A search of crystals of space group Pmmn that contain nitrogen for a given lattice parameter c

Goal: a lattice parameter c of 6.5177 Å, within 0.0200 Å, among 11 crystals of space group Pmmn that contain nitrogen. Candidates are run singly with PET-MAD-S 1.6 in UPET 0.3.1.

Mean atomic mass is already known for each candidate:

<table>
<tr><th>candidate</th><th>mean atomic mass (u)</th></tr>
<tr><td>ScGaN2</td><td>35.7</td></tr>
<tr><td>Ti2NbN3</td><td>38.4</td></tr>
<tr><td>ScTiN2</td><td>30.2</td></tr>
<tr><td>Nb2CN</td><td>53.0</td></tr>
<tr><td>ScAlN2</td><td>25.0</td></tr>
<tr><td>Ti2CN</td><td>30.4</td></tr>
<tr><td>TaNbN2</td><td>75.5</td></tr>
<tr><td>Sc4AlInN6</td><td>33.8</td></tr>
<tr><td>YScN2</td><td>40.5</td></tr>
<tr><td>Hf2CN</td><td>95.7</td></tr>
<tr><td>ScInN2</td><td>46.9</td></tr>
</table>

For crystals of space group Pmmn that contain nitrogen, earlier results link a higher mean atomic mass to a larger lattice parameter c in most cases. This trend guides which candidate comes next.

First run: ScInN2, giving 6.4259 Å.

TaNbN2 follows, chosen for its higher mean atomic mass of 75.5 u. Result: 6.3891 Å.

The rule of thumb fails for TaNbN2: its result is further from the target. Factors besides mean atomic mass play a part. To raise the value, Hf2CN (mean atomic mass 95.7 u, so higher) is tried: 6.5241 Å.

The result lies within the tolerance, so the search stops at this crystal.